## Volume per atom of InP (zinc blende) as a function of share of P replaced by N

The task is to find the share of P replaced by N at which the volume per atom of InP (zinc blende) reaches 26.149 Å³, within 0.500 Å³. PBE calculations in VASP provide the answer. We can run calculations only at 0, 25, 50, 75 and 100 %.

We start at 75 % and obtain 18.393 Å³. That lies below the target. One run cannot show which way to move, so the next run goes to 100 % and gives 16.114 Å³. The direction is wrong. A run on the other side, at 50 %, yields 20.839 Å³. The step helps but does not reach the target. The next run, at 25 %, gives 23.515 Å³. From the last two runs, a linear estimate gives about 0 %. The closest setting is 0 %, and it gives 26.433 Å³. That meets the target of 26.149 Å³ within the tolerance, and the search stops.